# AuPdSn8 (C222): finding the biaxial strain in the (001) plane that gives a target in-plane stress

This study searches for the biaxial strain in the (001) plane that brings the in-plane stress of AuPdSn8 (C222) to 0.67 GPa, to within 0.10 GPa, using PBEsol calculations in VASP. Only the settings -1.5, -0.75, +0.75 and +1.5 % were available for the runs.

A first calculation at -0.75 % returns -0.90 GPa.
At this point the result is too low. It is known that more stretching needs more tensile stress. This points the search toward +1.5 %, where the value is 1.23 GPa.
From the last two runs, a linear estimate puts the target at about +0.91 %. The closest setting available is +0.75 %, and there the result is 0.72 GPa.
Since this falls within the tolerance, the search is finished.